The aim is to find the shear strain between [11-20] and [1-100] that gives SiGe (P6_3mc) a mean nearest-neighbour distance of 2.452 Å, to within 0.001 Å. Runs with GFN1-xTB in tblite settle the question. Runs are available only at the following settings: 0, +1.5, +3 and +4.5 %.

The first run, at 0 %, gives 2.459 Å. A first run at the edge of the range gave too high a value. There is nothing further out to try, so the search moves inward to +1.5 %, which yields 2.456 Å. Drawing a straight line through the last two results puts the target near +3.5 %. The closest setting on offer is +3 %, and it gives 2.452 Å. This result is close enough to the target of 2.452 Å, and the search stops after three runs.